For Mg2TiSiO6 (R3), the aim was to find the strain along [0001] under uniaxial stress at which the density reaches 3.773 g/cm³, to within 0.005 g/cm³. The calculations were made with MACE-MPA-0 in MACE 0.3.16. Please keep in mind that the runs are restricted to -3.6, -2.4, -1.2 and 0 %.

A first run at 0 % gave a value of 3.740 g/cm³.

With the result too low, I relied on the fact that stretching a crystal usually lowers its density. That points towards -1.2 %, which gave 3.771 g/cm³.

As this is within the tolerance, no further runs were needed. The search took two runs in total.